**Determination of the biaxial strain in its plane at which VWS4 (single layer) attains a target work function**

It was to be determined at which biaxial strain in its plane the work function of VWS4 (single layer) comes to 5.921 eV within 0.008 eV. Calculations were performed with GPAW 26.7.0 at the r2SCAN level. All structures had been relaxed previously, using PBE. Only the settings -3, -1.5, 0, +1.5 and +3 % can be used for the runs.

A first calculation was made at 0 %, yielding 5.985 eV. The first value lies above the target. To establish which way to proceed, a second run was carried out at +3 %. The result was 6.072 eV. The last step went in the wrong direction. The next run was therefore made on the other side, at -1.5 %, and gave 5.947 eV. According to a straight line through the last two runs, the target lies at about -2.4 %. The closest setting available, -3 %, gave 5.919 eV. The tolerance is met, and the search is concluded with four runs in total.